The search concerns 15 crystals of space group Pnma, and the goal is a minimum direct gap of 0.87 eV, within 0.20 eV. With PBE in VASP, the candidates are calculated one at a time.

As a starting point, the formation energy of each candidate is taken from earlier calculations and shown in the table.

```
candidate  formation energy (eV/atom)
PbZrO3                         −2.500
TaTlS3                         −0.792
Ba2WO5                         −2.685
KSn3P3                         −0.215
CsSrBr3                        −2.121
SrSnS3                         −1.010
HfSO5                          −2.301
CsPbI3                         −1.168
Sc2PbSe4                       −1.364
Li3NO4                         −1.259
BaI2                           −1.944
CaCO3                          −2.295
PbAs2S4                        −0.226
SrCaSi                         −0.452
GaHO2                          −1.550
```

Among crystals of space group Pnma, a higher formation energy has mostly gone together with a smaller minimum direct gap in earlier results, and the search makes use of this.

For CsPbI3, the first candidate, the calculation gives 2.55 eV. Above the target as it is, this result calls for a crystal with a higher formation energy. The choice falls on PbAs2S4, with −0.226 eV/atom, which gives 0.94 eV. With this result inside the tolerance, the search among the crystals stops here.